**Finding the biaxial strain in the (001) plane that gives TiNiSi2 (P4/mmm) the wanted strain normal to the plane**

At which biaxial strain in the (001) plane does the strain normal to the plane of TiNiSi2 (P4/mmm) reach -1.192 %, within 0.200 %? We answer this with PBEsol calculations in GPAW. The workflow accepts only -2, -1, +1 and +2 % as settings, so the answer has to come from this list.

Our first run uses +1 % and returns -0.856 %.

With the value too high, we turn to +2 %, because a crystal that is stretched in a plane usually gets thinner across it. This run gives -1.707 %.

Our runs at +1 % and +2 % enclose -1.192 %, but both miss it by more than the tolerance, and no setting lies between them. We therefore report +1 % as the closest, with -0.856 %. A linear estimate places -1.192 % at about +1.4 %.